Which of 15 films that contain zinc has a band gap of 2.116 eV, within 0.100 eV? We calculate the band gap with PBEsol in VASP 6.6.1, one candidate at a time. From earlier calculations, the candidates have the following mean nearest-neighbour distances:

```
candidate          crystal structure                     film  mean nearest-neighbour distance (Å)
Zn2Ga4Au3(111)                     –  10 Å, Zn at the surface                                 2.58
Mg2ZnO3(001)                  I4/mmm                   19.0 Å                                 2.10
Li2ZnGeO4(010)                  C2/m                    4.4 Å                                 1.86
Mg3ZnS4(11-20)                  R-3m                    7.3 Å                                 2.39
MgZnCd2S4(010)                    Cm                   10.0 Å                                 2.38
Zn5TeS4(100)                   I-4m2                    7.8 Å                                 2.31
CaHfZnIr(110)                  F-43m                    4.7 Å                                 2.66
ZnSi2SnO6(001)                  C2/c                    5.1 Å                                 1.70
Ti2ZnPd(110)                  P4/mmm                    4.5 Å                                 2.64
ZnCu(110)                  CsCl type                   10.3 Å                                 2.50
MgZn2Te3(11-20)                 P3m1                    4.4 Å                                 2.59
ZnAg3(0001)                 P6_3/mmc                    4.6 Å                                 2.76
MgZn2CdS4(11-20)                 R3m                    9.8 Å                                 2.33
Mg4ZnO5(110)                    C2/m                    8.5 Å                                 1.97
ZnCd2Te2Se(11-20)               P3m1                    8.8 Å                                 2.60
```

For films that contain zinc, earlier results link a larger mean nearest-neighbour distance to a smaller band gap in most cases. The search uses this to pick candidates.

The candidate Ti2ZnPd(110) goes first and gives 0.000 eV. The value is too low. Next comes Mg2ZnO3(001), with a smaller mean nearest-neighbour distance of 2.10 Å, and it gives 2.161 eV. This is the crystal sought. The search takes two runs in all.